Zn4SeS3 (P-43m): pressure required for a given band gap

Objective: a band gap of 2.399 eV ± 0.030 eV for Zn4SeS3 (P-43m), reached by adjusting the pressure. Method: PBE+U, run in Quantum ESPRESSO. Calculations are restricted to the settings 0, 5, 10 and 15 GPa.

Run 1 at 0 GPa: 1.812 eV. With 5 GPa, the next run gives 2.074 eV. This follows from the first run, which used the outermost setting and returned a value that was too low, so only one side of the range was left to search.

A straight line through the two latest points meets the target near 11.2 GPa, so 10 GPa is chosen. Result: 2.273 eV. By a linear estimate the target lies at about 13.2 GPa. The nearest setting, 15 GPa, is run next and gives 2.402 eV. The search ends at 15 GPa, where the value is 2.402 eV. Four runs were needed.